## Search over share of Li replaced by Na for the density of Li2O (antifluorite)

Li2O (antifluorite): the share of Li replaced by Na that gives a density of 2.29 g/cm³ within 0.02 g/cm³ is sought. Each run uses PBE in ABINIT. Only 0, 12.5, 62.5, 87.5 and 100 % are open for calculation.

The starting run, at 62.5 %, yields 2.18 g/cm³.

Too low, and the direction is not yet known. Second run at 12.5 %: 2.04 g/cm³.

Direction reversed. Run at 100 % returns 2.32 g/cm³.

Drawing a line through the last two results gives about 91 %. At 87.5 % the result is 2.28 g/cm³.

This result is close enough to 2.29 g/cm³, and the search ends.